We are looking among 9 crystals that contain iron for one with a volume per atom of 10.05 Å³, to within 0.20 Å³. Each candidate is calculated separately with PBE+U in VASP. The candidates and their known mean atomic mass are listed in the table below.

| candidate | mean atomic mass (u) |
|---|---|
| BaDyFe2O5 (Pmma) | 54.6 |
| EuEr4Fe2B7 (Cmmm) | 72.0 |
| FeO (rock salt) | 35.9 |
| SrLuFe2O5 (Pmma) | 50.5 |
| FeBi3O6 (P31c) | 77.9 |
| FeNi2ReO6 (R3) | 45.5 |
| LiYFeF6 (Cc) | 29.5 |
| Li4MnFe3O8 (P-1) | 23.6 |
| Na2FeS2O8 (C2/c) | 22.6 |

To pick candidates we lean on earlier results for crystals that contain iron: those with a higher mean atomic mass mostly have a larger volume per atom.

The first candidate is FeNi2ReO6. Its volume per atom comes out as 10.58 Å³. To bring the value down we choose a lower mean atomic mass: FeO has 35.9 u and gives 9.99 Å³. This is close enough to the target of 10.05 Å³, and the search ends with this crystal after two runs.